## A crystal with a chosen maximum zone-centre phonon frequency without LO shift among crystals that contain indium

Candidates from a set of 12 crystals that contain indium are calculated one at a time with SevenNet-0 in SevenNet, until one shows a maximum zone-centre phonon frequency without LO shift of 282.90 cm⁻¹ within 20.00 cm⁻¹.

The following table gives the mean nearest-neighbour distance of each candidate as obtained in earlier calculations.

| candidate | mean nearest-neighbour distance (Å) |
|---|---|
| AlInCu2O4 (R-3m) | 1.919 |
| In3AsO6 (R3) | 2.100 |
| InAuS (Cmme) | 2.474 |
| AlGa2InO6 (R3) | 1.946 |
| Sc2InBN4 (P4/mmm) | 1.861 |
| InBiOF5 (C2/m) | 2.166 |
| YNbInC (P6_3mc) | 2.493 |
| InSb (R-3m) | 3.067 |
| In2BAs2P (I-4m2) | 2.341 |
| Lu3InS4 (Pm-3m) | 2.736 |
| Mg2GaIn3O8 (R-3m) | 2.071 |
| InBPN (P3m1) | 1.814 |

We rely on earlier results for crystals that contain indium, in which a larger mean nearest-neighbour distance mostly accompanies a lower maximum zone-centre phonon frequency without LO shift, to select among the candidates.

1. The first candidate, InBiOF5, gives 559.72 cm⁻¹.
2. The value exceeds the target, and we choose YNbInC, whose mean nearest-neighbour distance is larger at 2.493 Å. It gives 454.28 cm⁻¹.
3. The last two results place the target at a mean nearest-neighbour distance of about 3.024 Å on a straight line. Nearest among the remaining crystals is InSb (3.067 Å), which gave 48.99 cm⁻¹.
4. A linear estimate from the last two points suggests a mean nearest-neighbour distance near 2.736 Å. The closest remaining candidate is Lu3InS4, at 2.736 Å, giving 226.68 cm⁻¹.

Search terminated without result. From the results so far and the search rule, the sought crystal should have a mean nearest-neighbour distance between 2.493 Å and 2.736 Å. None of the untried candidates falls in this interval. Closest value obtained: 226.68 cm⁻¹, for Lu3InS4.